The aim is to find the biaxial strain in the (001) plane at which Y2Mn2O7 (Fd-3m) has an in-plane stress of -6.035 GPa, within 0.600 GPa. The in-plane stress is calculated with PBEsol in VASP. Calculations are available only at -1.5, -0.75, +0.75 and +1.5 %.

We start at +0.75 %, which gives 2.825 GPa. The value so far is too high. Since more stretching needs more tensile stress, the next setting is -1.5 %, which gives -6.011 GPa. The target value -6.035 GPa is reached within the tolerance, which ends the search.